# Minimum direct gap of GaInP2 (P3m1) as a function of strain along [0001] under uniaxial stress

Task: find the strain along [0001] under uniaxial stress at which GaInP2 (P3m1) has a minimum direct gap of 1.379 eV, give or take 0.010 eV. Each run uses HSE06@PBE in GPAW 26.7.0. Structural relaxation was done first, with PBEsol, not with the method used for the values here. Bear in mind that the runs are limited to 0, +1.2, +2.4 and +3.6 %.

We start at 0 %. The result is 1.411 eV. The first setting was the outermost one available. Its value was too high. So the remaining choices all lie on one side. We try +1.2 % next and obtain 1.379 eV. That lies within the tolerance. The search is complete after two runs.